The search covers 15 crystals of three elements for a Debye temperature of 413 K, within 5 K. Each candidate is run separately with EAM in LAMMPS 22 Jul 2025.

The mean atomic mass of each candidate is already known:

| candidate | mean atomic mass (u) |
|---|---|
| Ni2PdPt (R-3m) | 104.72 |
| CoNiCu2 (Cmmm) | 61.18 |
| Co2Cu2Ag (R-3m) | 70.57 |
| FeCo2Pd3 (Cm) | 82.16 |
| Fe2CoNi2 (R3m) | 57.60 |
| FeCo2Pd (P-6m2) | 70.03 |
| CoNiPt (I4mm) | 104.24 |
| Fe2CoNi2 (Imm2) | 57.60 |
| Fe2Co5Cu3 (P3m1) | 59.70 |
| CoNiPd2 (P-6m2) | 82.62 |
| Fe7Co4Ni3 (Pm) | 57.34 |
| CoNi2Pt12 (I4/m) | 167.82 |
| Ta3W4Mo (Pm) | 171.77 |
| AlFeNi6 (P4/mmm) | 54.37 |
| Ta2WMo3 (Amm2) | 138.93 |

Among crystals of three elements, those whose mean atomic mass is higher have mostly shown a lower Debye temperature in earlier results. The search uses this as a guide.

FeCo2Pd comes first. Its Debye temperature is 334 K. Since the result falls short of the target, the next candidate is chosen with a lower mean atomic mass. This is Fe7Co4Ni3, with a mean atomic mass of 57.34 u, and its calculation yields 344 K. To go up, the next choice is AlFeNi6, whose mean atomic mass of 54.37 u is lower. It gives 413 K. This is the crystal that was wanted, and the search ends.